# Finding the share of Ta replaced by V that gives TaB2 (P6/mmm) the volume per atom we want

Here we're looking for the share of Ta replaced by V that gives TaB2 (P6/mmm) a volume per atom of 7.670 Å³, within 0.070 Å³. The calculations are done with PBEsol in VASP. The runs are limited to 0, 33.3, 66.7 and 100 %, with nothing in between.

The first run, at 33.3 %, gives 8.671 Å³. We're over the target. To see which way things go, we try 66.7 %, and that gives 8.218 Å³. Right direction, not enough. Next we try 100 %, further along, and get 7.675 Å³. So we're within the tolerance, and that ends the search.